### Dependence of the mean nearest-neighbour distance of MgMoN2 (P6_3/mmc) on biaxial strain in the (0001) plane

To locate the biaxial strain in the (0001) plane that brings the mean nearest-neighbour distance of MgMoN2 (P6_3/mmc) to 2.108 Å (tolerance 0.002 Å), we carried out a series of PBEsol calculations with VASP. Calculations are available only at the following settings: -2, -1, 0, +1 and +2 %.

An initial calculation at +1 % yields 2.128 Å. Because stretching a crystal usually moves its atoms apart, a value that is too high indicates on which side the target lies. The next run was therefore made at −1 % and yielded 2.108 Å. With 2.108 Å at −1 %, the target of 2.108 Å is reached after two runs.